Selecting from crystals that contain antimony by density

Which of 10 crystals that contain antimony has a density of 5.748 g/cm³, within 0.200 g/cm³? We compute the density one candidate at a time with PBEsol in the unnamed code.

The mean atomic mass is already known for all candidates:

| candidate | structure | mean atomic mass (u) |
|---|---|---|
| BiSb7 | R3m | 133 |
| Zn3Sb2 | Pn-3m | 88 |
| Ag3Ir3Sb2 | P4mm | 143 |
| InAlSb2 | I-42d | 96 |
| LuSbO4 | I4_1/a | 60 |
| AlInSbP | R3m | 74 |
| ZnSnSb2 | P-4m2 | 107 |
| TbNiSb | half-Heusler | 113 |
| Al5Ga3Sb4As4 | Cm | 71 |
| AlGaSbP | I-4m2 | 62 |

Among crystals that contain antimony, a higher mean atomic mass has mostly gone with a higher density in earlier results. The choice follows this.

We start with AlGaSbP, which gives 4.265 g/cm³. Below the target, hence AlInSbP next, whose mean atomic mass of 74 u is higher. Result: 4.534 g/cm³. From a straight line through the last two points, the mean atomic mass should be near 128 u. We choose BiSb7, with 133 u, and obtain 7.175 g/cm³. The last two results, joined by a straight line, suggest a mean atomic mass of roughly 101 u. The remaining candidate nearest to it, InAlSb2 at 96 u, yields 5.047 g/cm³. A linear estimate from the last two results points to a mean atomic mass near 108 u, so we take ZnSnSb2 (107 u), the nearest remaining, and get 5.725 g/cm³. The target, 5.748 g/cm³, is met within tolerance, so the search ends with this crystal after five runs.